To find where the mean nearest-neighbour distance of LuH2 (fluorite) comes to 2.171 Å, within 0.001 Å, we vary the biaxial strain in the (001) plane and calculate each setting with vdW-DF-cx in SIESTA 5.4.2. We can compute the crystal only at 0, +0.75, +1.5 and +2.25 %.

The first run, at 0 %, gives 2.152 Å. So far the result is too low, and physics points the way: stretching a crystal usually moves its atoms apart. The search therefore tries +1.5 % and obtains 2.164 Å. Fitting a straight line to the last two runs, we expect the target at about +2.37 %. The run at +2.25 %, the nearest setting, returns 2.171 Å. This result lies close enough to the target of 2.171 Å, and the search ends after three runs.

Every run mentioned so far appears in the table below, listed in the order it took place.

<table>
<tr><th>strain (%)</th><th>mean nearest-neighbour distance (Å)</th></tr>
<tr><td>0</td><td>2.152</td></tr>
<tr><td>1.5</td><td>2.164</td></tr>
<tr><td>2.25</td><td>2.171</td></tr>
</table>